Goal for FeH2O2 (single layer): find the biaxial strain in its plane that gives a minimum optical phonon frequency of 247.61 cm⁻¹, to within 0.80 cm⁻¹. Runs are done in VASP 6.6.1 at the r2SCAN level. We can set up runs at -1, -0.5, 0, +0.5 and +1 % and at no other setting.

Run 1, at -0.5 %, yields 236.84 cm⁻¹. The value is below the target. To learn the direction, +0.5 % is tried next and gives 247.46 cm⁻¹. That is within the tolerance of the target, so the search stops here.